A target volume per atom for Sc4InN5 (R-3m) and the biaxial strain in the (0001) plane that yields it

We vary the biaxial strain in the (0001) plane for Sc4InN5 (R-3m). The goal is a volume per atom of 11.160 Å³, within 0.050 Å³. The calculations use PBEsol in Quantum ESPRESSO 7.5. Only a fixed set of settings is available. These are -3, -1.5, 0, +1.5 and +3 %.

The first setting tried is 0 %. It yields 11.414 Å³. The last result was too high. The next step follows from the fact that stretching a crystal usually gives it more volume. We therefore try -3 %. The run gives 10.900 Å³. A linear estimate from the last two runs points to about -1.5 %. We take the nearest setting, -1.5 %. The result is 11.156 Å³. The value lies within the tolerance. We stop after three runs.